Among 10 crystals that contain fluorine, we look for a maximum zone-centre phonon frequency without LO shift of 283.8 cm⁻¹, with a tolerance of 20.0 cm⁻¹. The maximum zone-centre phonon frequency without LO shift is calculated with PBE in VASP 6.6.1, one crystal after another. From earlier calculations, the candidates have the following mean nearest-neighbour distances.

| candidate | mean nearest-neighbour distance (Å) |
|---|---|
| CdF2 (P4_2/mnm) | 2.2607 |
| SrClF (P4/nmm) | 2.7222 |
| AlGaF6 (R-3) | 1.8391 |
| Hg2SnF6 (P-31m) | 2.3668 |
| CsBe2BO3F2 (R32) | 1.6401 |
| LiGaF4 (R-3m) | 2.0179 |
| Rb2NaFeF6 (Fm-3m) | 2.2248 |
| ZnF2 (rutile) | 2.0666 |
| Cd3Br4F2 (I4/mmm) | 2.4541 |
| BeF2 (P3_121) | 1.5628 |

Earlier work on crystals that contain fluorine shows that their maximum zone-centre phonon frequencies without LO shift mostly fall as their mean nearest-neighbour distances grow, so the mean nearest-neighbour distance of a candidate is a fair guide to its maximum zone-centre phonon frequency without LO shift.

For CdF2, the first candidate, the maximum zone-centre phonon frequency without LO shift is 431.3 cm⁻¹. Since the value is too high, we move to Cd3Br4F2, which has a larger mean nearest-neighbour distance (2.4541 Å). The result is 449.4 cm⁻¹. The rule of thumb fails for Cd3Br4F2, whose result lies further from the target. So the mean nearest-neighbour distance is only part of the story, and we go on. Since the value is too high, we move to SrClF, which has a larger mean nearest-neighbour distance (2.7222 Å). The result is 296.1 cm⁻¹. The search ends here, since this crystal is the one sought.